### Adjusting the biaxial strain in the (010) plane to bring TaNbO5 (Pm) to a target density

At what biaxial strain in the (010) plane does the density of TaNbO5 (Pm) reach 5.735 g/cm³, within 0.020 g/cm³? To be settled by SevenNet-0+D3(BJ) calculations in SevenNet. Possible settings for the runs: -1.2, 0, +1.2 and +2.4 % only.

The first calculation, at 0 %, comes out at 5.939 g/cm³. The result is too high, and stretching a crystal usually lowers its density. Moved to +2.4 % accordingly, which gives 5.742 g/cm³. Inside the tolerance, so search finished. Total: two runs.